# Finding the strain along [0001] under uniaxial stress that gives GaAlN2 (P3m1) a set mean nearest-neighbour distance

The question is which strain along [0001] under uniaxial stress brings the mean nearest-neighbour distance of GaAlN2 (P3m1) to 1.9221 Å, within 0.0007 Å. Each run uses PBEsol in VASP. Runs can be made at 0, +1, +2 and +3 % and at no other settings.

Starting at 0 % gives 1.9088 Å. The current value is too low. As stretching a crystal usually moves its atoms apart, the search steps to +2 % and obtains 1.9182 Å. A linear estimate from the last two runs puts the target near +2.8 %. The closest setting, +3 %, yields 1.9224 Å. That is close enough to 1.9221 Å, within tolerance, so no further run is made.

All runs, in the order made:

\begin{tabular}{lr}
\hline
strain (\%) & mean nearest-neighbour distance (Å) \\
\hline
0 & 1.9088 \\
2 & 1.9182 \\
3 & 1.9224 \\
\hline
\end{tabular}